The biaxial strain in the (0001) plane at which Au3Pt2 (R-3m) reaches a target volume per atom

Calculations with OFR2 in VASP were used to find the biaxial strain in the (0001) plane at which Au3Pt2 (R-3m) has a volume per atom of 16.484 Å³, within 0.030 Å³. The calculations are limited to -2, -1, 0, +1 and +2 %.

The first run, at 0 %, gave 16.247 Å³. So far the result is too low. It is known that stretching a crystal usually gives it more volume. The search therefore moves to +1 %. There the value is 16.376 Å³. Drawing a straight line through the last two results gives about +1.8 % for the target. The closest setting available, +2 %, gave 16.500 Å³. This meets the tolerance. In total, the search required three runs.